Which of 11 crystals of space group R3 has a minimum optical phonon frequency within 6 cm⁻¹ of 56 cm⁻¹? Candidates are calculated one by one with PBEsol in VASP.

The following table gives the known mean atomic mass of each candidate.

| candidate | mean atomic mass (u) |
|---|---|
| MgZnSi2O6 | 24.18 |
| Li2TaNbO6 | 38.37 |
| Li2NbAsO6 | 27.77 |
| MgTiBi2S6 | 68.25 |
| Al4NiPt3 | 93.98 |
| AlGaIn2O6 | 42.23 |
| Mg2TiSiO6 | 22.06 |
| Ag3SBr | 87.11 |
| CsCdAs3O6 | 51.46 |
| Li2NbPO6 | 23.38 |
| KLiNb2O6 | 32.78 |

The candidates are crystals of space group R3. For such crystals of space group R3, earlier results link a higher mean atomic mass with a lower minimum optical phonon frequency in most cases. The choice relies on this link.

The first candidate is Mg2TiSiO6, with a minimum optical phonon frequency of 242 cm⁻¹. To bring the value down, Ag3SBr is calculated next, with a higher mean atomic mass of 87.11 u. It yields 55 cm⁻¹. This crystal meets the target, which ends the search.